The aim is to find the share of Ga replaced by B at which the mean nearest-neighbour distance of AlGa3P4 (P-43m) reaches 2.36 Å, within 0.02 Å. This is determined by calculations with PBEsol in VASP 6.6.1. Calculations are available only at the following settings: 0, 33.3, 66.7 and 100 %.

A first calculation is carried out at 66.7 %. It gives 2.11 Å. This is too low. Since a single run does not show in which direction to move, a second run is made at 100 %, giving 2.05 Å. Since the previous step led away from the target, the setting is moved to the other side, to 0 %, where the result is 2.36 Å. This result is within the tolerance, and the search ends after three runs.